We are looking for a density of states near the Fermi level of 0.37 states/eV per atom, within 0.01 states/eV per atom, among 8 crystals that contain aluminium. The density of states near the Fermi level is calculated for one crystal at a time, with vdW-DF3-opt2 in Quantum ESPRESSO. Keep in mind that the geometries come from an earlier relaxation with r2SCAN.

Each candidate's mean atomic mass is known in advance and listed here.

```
candidate,structure,mean atomic mass (u)
TiAl4Co,Amm2,36
V2AlC,R3m,35
Al4GaIr5,P4/mmm,114
Ti3TaAl2C2,P3m1,50
Nb2AlC,R3m,56
Sc3AlCu2,P4/mmm,48
Ti2AlC,R3m,34
Ta2AlC,R3m,100
```

Earlier results for crystals that contain aluminium show that those with a higher mean atomic mass mostly have a lower density of states near the Fermi level. We use this to guide the choice.

As a first try we take V2AlC. The calculated density of states near the Fermi level is 0.54 states/eV per atom.

That's above the target. Next is Ti3TaAl2C2, whose mean atomic mass is higher at 50 u, and it gives 0.37 states/eV per atom.

The result is close enough, so the search can stop here with this crystal.